**Screening crystals that contain sulfur for a target elastic constant C12**

The task is to pick out, among 11 crystals that contain sulfur, one with an elastic constant C12 of 28.5 GPa, within 1.0 GPa. Each candidate is calculated in turn with PET-OMAD-S in UPET 0.3.1.

Previous calculations supply the starting point here, namely the volume per atom of each candidate:

| candidate | volume per atom (Å³) |
|---|---|
| Cd4HgS5 (P3m1) | 24.9 |
| Cd2TeS (P-4m2) | 29.2 |
| MgSnSeS (R3m) | 22.1 |
| Al4SbPS3 (P-6m2) | 20.4 |
| BeCd2Te2S (I-4m2) | 26.7 |
| CdPb2SeS2 (P-3m1) | 24.4 |
| MgTiS3 (R-3) | 18.7 |
| Hg2SeS (R3m) | 27.0 |
| Zn2CdS3 (P3m1) | 21.0 |
| MgPb2SeS2 (P-3m1) | 23.7 |
| Cd5Te2SeS2 (I-4m2) | 29.0 |

Among crystals that contain sulfur, the volume per atom and the elastic constant C12 tend to move in opposite directions in earlier results, so a larger volume per atom points to a lower elastic constant C12. This helps decide where to look.

1. First in line is Cd4HgS5, with a calculated elastic constant C12 of 52.5 GPa.
2. The value lies above the target. A larger volume per atom is needed, and Cd2TeS, with 29.2 Å³, gives 28.8 GPa.

That is within the tolerance, so this crystal is the one the search was looking for, found after two runs.